At what pressure does the lattice parameter c of AlIn2AsP2 (P3m1) come to 10.1711 Å, within 0.0050 Å? This is settled by calculations with MACE using MACE-MPA-0. Calculations are available only at 0, 0.5, 1 and 2 GPa, so the answer has to be drawn from these settings.

The first run, at 0 GPa, gives 10.1843 Å.

The result so far was too high, and since pressure usually shortens the lattice parameters, the next run used 1 GPa, which gave 10.1352 Å.

On a linear estimate the target lies at about 0.27 GPa, and at 0.5 GPa, the nearest setting available, one obtains 10.1593 Å.

The search ended without a suitable setting. The target of 10.1711 Å lies between the results for 0 GPa and 0.5 GPa, which are neighbours among the available settings, but neither falls within the tolerance. The closer of the two is 0.5 GPa, with 10.1593 Å, and a straight line between the two results reaches the target at about 0.26 GPa.